Which of 15 crystals of space group P-4m2 that contain tellurium has a band gap of 1.1 eV, within 0.1 eV? We calculate the band gap one candidate at a time with PBE in FLEUR MaX-R8.1. Prior to these calculations, each structure was relaxed using PBEsol.

Each candidate's mean atomic mass is known beforehand and given below.

| candidate | mean atomic mass (u) |
|---|---|
| MgMnTe2 | 83.61 |
| Hg2TeS | 140.21 |
| Hf2SiGeTe2 | 118.82 |
| MgZnTe2 | 86.22 |
| Zn4TeS3 | 60.66 |
| Pb2TeS | 143.51 |
| Ca4Te3Se | 77.76 |
| NaCdCuTe2 | 90.83 |
| Hg4Te3Se | 158.02 |
| Cd4TeS3 | 84.18 |
| Hg4TeS3 | 128.27 |
| Mg4Te3Se | 69.87 |
| NaMgCuTe2 | 73.21 |
| NaZnCuTe2 | 81.42 |
| MgCoTe2 | 84.61 |

The choice is guided by earlier results for crystals of space group P-4m2 that contain tellurium: where the mean atomic mass is higher, the band gap is mostly smaller. First up is Hg2TeS: 0.0 eV. Below target, so we choose a lower mean atomic mass. NaCdCuTe2 (90.83 u) gives 0.4 eV. Since the result falls short, the next pick has a lower mean atomic mass: Zn4TeS3 at 60.66 u, yielding 1.2 eV. The search is therefore over: this crystal meets 1.1 eV.